At which biaxial strain in the (001) plane does AlIn5P6 (Pm) attain a mean nearest-neighbour distance of 2.5156 Å, within 0.0009 Å? PBE calculations in VASP 6.6.1 address this. We considered exclusively the values -0.5, 0, +0.5 and +1 %.

At 0 %, the initial calculation yields 2.5091 Å. At this stage the result is too low. It is known that stretching a crystal usually moves its atoms apart. The search therefore moves to +1 %, which yields 2.5207 Å.

Following a straight line through the latest pair of runs points to roughly +0.56 %. The calculation at +0.5 % returns 2.5150 Å. Agreement with the target of 2.5156 Å is within the tolerance, which concludes the search after three runs.